### Screening films with (0001) faces that contain gold for a target surface energy

The aim of this numerical experiment is to find, among 9 films with (0001) faces that contain gold, one whose surface energy is 0.81 J/m² within 0.01 J/m². The surface energy is calculated with PBEsol in VASP, one candidate at a time.

The table below gives, for each candidate, the mean nearest-neighbour distance obtained in earlier calculations.

```
candidate       crystal structure    film  mean nearest-neighbour distance (Å)
LaAu3(0001)              P6_3/mmc   4.7 Å                               2.9831
AgAu2(0001)             CdI2 type  21.1 Å                               2.8627
Ga2InAu2(0001)           P6_3/mmc  12.8 Å                               2.6183
Au(0001)                 P6_3/mmc   7.2 Å                               2.8661
Mg2Au3(0001)                P-3m1  11.2 Å                               2.6936
Ag3Au(0001)              P6_3/mmc  11.8 Å                               2.8600
InAu3O2(0001)                R-3m  10.1 Å                               2.0785
CuAu2(0001)                 P-3m1   6.6 Å                               2.6482
Mg3Au(0001)              P6_3/mmc  17.0 Å                               2.7388
```

Among films with (0001) faces that contain gold, a larger mean nearest-neighbour distance has in earlier results mostly gone together with a higher surface energy. The search uses this to decide which candidate to try.

1. As the first candidate we take Mg3Au(0001). Its surface energy comes out at 0.98 J/m².
2. This is too high, so the next candidate should have a smaller mean nearest-neighbour distance. We choose Ga2InAu2(0001), whose mean nearest-neighbour distance is 2.6183 Å, and obtain 0.81 J/m².

The search thus ends with Ga2InAu2(0001), whose value of 0.81 J/m² meets the target within the tolerance. It took two runs.